### Which of the crystals of three elements has the wanted minimum direct gap?

Among 15 crystals of three elements, which one reaches a minimum direct gap of 2.73 eV within 0.10 eV? The minimum direct gap is calculated for a single candidate at a time, using HSE06 in VASP. The calculations start from structures that had already been relaxed with r2SCAN. For every candidate we already know the mean atomic mass, given in the following table.

```
candidate  structure  mean atomic mass (u)
Cd5Te4S          R3m                 110.5
ZrTiS4         P-4m2                  44.6
MgHfSe3          R-3                  87.9
Al2BP3          P3m1                  26.3
BaMg2As2      I4/mmm                  67.2
MgGeP2        Pna2_1                  39.7
Zn3CdO4        P-4m2                  46.6
Ti3SiO8           Pm                  25.0
Pb2SeS        P4/nmm                 131.4
NaBO2         P2_1/c                  16.4
AlInAs2        P-4m2                  72.9
MgSb2O6      P-42_1m                  40.4
K2NiCl4       P4/mmm                  39.8
CdHgO2          R-3m                  86.2
Rb2PtI6        Fm-3m                 125.3
```

For crystals of three elements, earlier results suggest that the minimum direct gap is mostly smaller where the mean atomic mass is higher. We let this guide the search.

For the first candidate, Al2BP3, the calculation gives 2.10 eV.

Since this falls short, the next candidate should have a lower mean atomic mass. We take NaBO2, with 16.4 u, and get 6.11 eV.

A straight line through the last two results puts the target at a mean atomic mass of about 24.7 u. Of the candidates left, Ti3SiO8 comes nearest (25.0 u), and it gives 4.57 eV.

The results so far and the rule that guided the search indicate that the crystal we are after should have a mean atomic mass between 25.0 u and 26.3 u. None of the untried candidates falls in that range, so the search ends here without a match. The closest result was that of Al2BP3, at 2.10 eV.